At which biaxial strain in the (100) plane does the density of HfPtSe4 (P2/m) reach 8.19 g/cm³, within 0.01 g/cm³? We answer this with r2SCAN+D3(BJ) calculations in the unnamed plane-wave code. We can run calculations at -0.5, 0, +0.5 and +1 %, and at no other settings.

At 0 %, the starting point, the result is 8.15 g/cm³. So far the value is too low. Since stretching a crystal usually lowers its density, the next run moves to the side that this points to, with −0.5 %, and gives 8.19 g/cm³. This meets the tolerance, and the search ends here, having taken two runs in total.